Task: find the thickness of a film with (0001) faces at which TiNi3 (P6_3/mmc) has a surface energy of 2.468 J/m² (tolerance 0.004 J/m²). Method: PBEsol, in VASP. Runs can be made only at 6.2, 10.3, 14.4 and 18.5 Å.

First run, at 18.5 Å: 2.388 J/m². The starting setting was at one end of the range, and it fell short. Hence only settings on the opposite side are left, and 10.3 Å is tried next, giving 2.441 J/m². The step helped but fell short. Going further, to 6.2 Å, gives 2.470 J/m². The result lies within the tolerance around the target 2.468 J/m². The search stops after three runs.